The aim is to find the strain along [111] under uniaxial stress at which the band gap of GaIn3P4 (P-43m) reaches 0.686 eV, to within 0.004 eV. This is answered with PBEsol calculations in VASP. The set of permitted settings is limited to -3, -2, -1 and 0 %, and any run must use one of these.

A first calculation at 0 % returns 0.768 eV. The first run was made at one end of the range of settings, and its value came out too high. Only settings on one side of it therefore remain, so -2 % was run next, giving 0.716 eV. The last two points, joined by a straight line, meet the target at around -3.2 %. Taking the nearest available setting, -3 %, the result is 0.683 eV. The search therefore stops at -3 %, where the value of 0.683 eV meets the target of 0.686 eV. In all, three runs were needed.

The runs described above are listed in the table below in the order in which they were carried out.

```
strain (%)  band gap (eV)
0                   0.768
-2                  0.716
-3                  0.683
```